Out of 10 crystals with the half-Heusler structure, we want one whose density comes to 6.85 g/cm³, with a tolerance of 0.30 g/cm³. The density is computed with PBEsol in GPAW 26.7.0, one candidate after another.

Each candidate comes with a known mean atomic mass, listed below.

| candidate | mean atomic mass (u) |
|---|---|
| NbCoSi | 60 |
| NaAlSi | 26 |
| LiGaGe | 50 |
| YNiBi | 119 |
| NbRhPb | 134 |
| AlInPd | 83 |
| KNaO | 26 |
| HfNiSi | 88 |
| RuMoSi | 75 |
| CrNiSb | 77 |

We can use a trend from earlier results here. For crystals with the half-Heusler structure, those with a higher mean atomic mass mostly also have a higher density. The first candidate is YNiBi, and its density comes out as 9.10 g/cm³. The value is above the target, so we go to a lower mean atomic mass. HfNiSi, with 88 u, gives 9.34 g/cm³. The result for HfNiSi breaks the rule of thumb, a reminder that the mean atomic mass is not the only factor. The search continues. To bring the result down, we choose LiGaGe, whose mean atomic mass of 50 u is lower. Its result is 4.65 g/cm³. A linear estimate from the last two results points to a mean atomic mass of roughly 68 u. The closest candidate left is RuMoSi, at 75 u, which gives 7.86 g/cm³. The last two results give a linear estimate of about 67 u for the mean atomic mass. Of the crystals still left, NbCoSi is closest at 60 u. Its result is 6.89 g/cm³. This is the crystal we were looking for, so the search stops here.